### Determination of the biaxial strain in the (0001) plane at which MgZnO2 (R3m) attains a specified maximum zone-centre phonon frequency without LO shift

At which biaxial strain in the (0001) plane does the maximum zone-centre phonon frequency without LO shift of MgZnO2 (R3m) come to 553 cm⁻¹, to within 1 cm⁻¹? This is answered here by r2SCAN+D3(BJ)-ATM calculations using the unnamed code. Runs are limited to the following settings: -1.2, 0, +1.2 and +2.4 %.

Starting at +2.4 %, the calculation yields 545 cm⁻¹. At the outermost setting used in the first run, the value came out too low, which leaves only the settings on one side. Of these, 0 % is taken next and gives 561 cm⁻¹. The last two runs, joined by a straight line, put the target at roughly +1.2 %. The run is made at +1.2 %, the nearest available setting, and gives 553 cm⁻¹. The result agrees with the target, 553 cm⁻¹, to within the tolerance. The search is therefore stopped.